# Biaxial strain in the (0001) plane as a control on the minimum direct gap of BeO (wurtzite)

The study seeks the biaxial strain in the (0001) plane at which BeO (wurtzite) has a minimum direct gap of 7.459 eV, within 0.010 eV. We run PBE in SIESTA to find it. Runs are available at -1, -0.5, 0, +0.5 and +1 % and at no other setting.

Our first run uses 0 % and returns 7.435 eV. The result is too low. One point does not fix the direction, so we test +1 %, which yields 7.224 eV. This step goes in the wrong direction. We switch to -0.5 %, on the opposite side, and obtain 7.460 eV. This is within the tolerance, so the search ends.

The table that follows summarizes the runs above, ordered as we make them.

\begin{tabular}{lr}
\hline
strain (\%) & minimum direct gap (eV) \\
\hline
0 & 7.435 \\
1 & 7.224 \\
-0.5 & 7.460 \\
\hline
\end{tabular}